To find the biaxial strain in the (110) plane that brings the density of HfO2 (P4_2/nmc) to 10.89 g/cm³ (within 0.03 g/cm³), I ran a series of MACE-MPA-0 calculations in MACE 0.3.16. For this I'm restricted to runs at -3, -2, -1 and 0 %.

At −2 % the first calculation gives 10.71 g/cm³. So far the value is too low. We know that stretching a crystal usually lowers its density, so the next setting I tried was −3 %. It gave 10.90 g/cm³. That meets the target within the tolerance, after two runs.